# Strain along [001] under uniaxial stress as a means of setting the volume per atom of Zr2Hf3N5 (C2/m)

The question addressed here is what strain along [001] under uniaxial stress gives Zr2Hf3N5 (C2/m) a volume per atom of 11.75 Å³, within 0.01 Å³. It is answered by a sequence of PBE calculations in VASP. Calculations are available only at the following settings: -2.4, -1.6, -0.8 and 0 %.

A first calculation at -0.8 % returns 11.80 Å³. So far the result is too high. It is known that stretching a crystal usually gives it more volume. The search therefore moves to -2.4 %, which yields 11.69 Å³. The straight line defined by the last two runs meets the target at approximately -1.53 %. The next run is therefore made at -1.6 %, the nearest available setting, giving 11.75 Å³. This lies within the tolerance around the target of 11.75 Å³, and the search ends after three runs.